Among 12 crystals that contain tellurium, we search for one with a longitudinal speed of sound of 4.4 km/s, within 0.1 km/s, calculating each candidate in turn with PBEsol in GPAW.

Earlier calculations already give the volume per atom of each candidate, listed below.

```json
[
  {"candidate": "Cd5Te4Se", "structure": "R3m", "volume per atom (Å³)": 32.6},
  {"candidate": "Ga2Cu2TeS3", "structure": "C2", "volume per atom (Å³)": 20.4},
  {"candidate": "RbLuTe2", "structure": "R-3m", "volume per atom (Å³)": 34.8},
  {"candidate": "Sn4Te3Se", "structure": "P4/mmm", "volume per atom (Å³)": 29.8},
  {"candidate": "Zn2HgTe2Se", "structure": "I-4m2", "volume per atom (Å³)": 27.9},
  {"candidate": "FeTeSe", "structure": "Pmn2_1", "volume per atom (Å³)": 18.1},
  {"candidate": "ZnTe", "structure": "zinc blende", "volume per atom (Å³)": 27.8},
  {"candidate": "Zn4TeSe2S", "structure": "Pm", "volume per atom (Å³)": 22.8},
  {"candidate": "Tl2Te5", "structure": "I4/m", "volume per atom (Å³)": 33.4},
  {"candidate": "Ge2TeSe", "structure": "Pm", "volume per atom (Å³)": 24.2},
  {"candidate": "Hg4TeSe3", "structure": "Pmm2", "volume per atom (Å³)": 30.4},
  {"candidate": "Mg3CdTe4", "structure": "P-43m", "volume per atom (Å³)": 33.4}
]
```

The search draws on a trend in earlier results for crystals that contain tellurium. Those with a larger volume per atom mostly show a lower longitudinal speed of sound.

1. First up is Cd5Te4Se, yielding 3.3 km/s.
2. To raise the value, we try Ge2TeSe, with a volume per atom of 24.2 Å³, which is smaller. It returns 3.8 km/s.
3. Since the value lies below the target, we choose Ga2Cu2TeS3 for its smaller volume per atom, 20.4 Å³. Its result is 4.9 km/s.
4. Drawing a straight line through the latest two points, we expect the target at a volume per atom of about 22.1 Å³. Zn4TeSe2S, with 22.8 Å³, is the nearest choice and returns 4.4 km/s.

This is the crystal the search is after, found after four runs.